**Selecting from crystals with the wurtzite structure by band gap**

The task is to find which of 11 crystals with the wurtzite structure has a band gap of 2.708 eV, within 0.100 eV. The band gap is calculated for one candidate at a time with SCAN in VASP 6.6.1. All structures were first relaxed with PBEsol and then used as they were.

The table below lists the mean atomic mass of each candidate, which is already known.

```
candidate  mean atomic mass (u)
AlAs                         51
AlSb                         74
WC                           98
BP                           21
SiGe                         50
SiC                          20
AlN                          20
VSe                          65
WP                          107
GaP                          50
InAs                         95
```

In earlier results for crystals with the wurtzite structure, the band gap has mostly been smaller where the mean atomic mass is higher, so the mean atomic mass serves as a guide for picking candidates.

First up is AlAs, with a result of 2.075 eV.

That is too low, so the next candidate has a lower mean atomic mass: SiGe, with 50 u. It gives 0.671 eV.

Here the rule of thumb fails: the result for SiGe lies further from the target. The mean atomic mass is only part of the picture, and the search continues. Since the value is too low, we pick SiC, whose mean atomic mass is lower at 20 u. The calculation gives 2.652 eV.

Its result is within the tolerance, so the search stops here with this crystal as the answer.